Among 8 crystals of three elements, the search looks for one with a formation energy of -0.33 eV/atom, within 0.08 eV/atom. Each candidate is calculated separately with PBEsol in SIESTA 5.4.2.

Earlier calculations give the volume per atom of each candidate, listed below.

```
candidate         volume per atom (Å³)
Sc2ZnSi (P4/mmm)                  17.5
MgZn2O3 (P-3m1)                    9.6
InAlSb2 (R3m)                     32.2
MgCd3Te4 (Cc)                     33.7
Mg4ZnSb (R-3m)                    24.1
AlMoN2 (P3m1)                     11.1
Ni2SeS (R3m)                      14.5
NbAlO4 (P-4m2)                     9.8
```

Earlier results for crystals of three elements show that those with a larger volume per atom mostly have a higher formation energy. The search uses this to choose the next candidate.

The search starts with NbAlO4, which gives -2.76 eV/atom.

To raise the result, the search moves to a larger volume per atom, choosing MgCd3Te4 (33.7 Å³). Its result is -0.39 eV/atom.

That is within the tolerance, which ends the search with this crystal.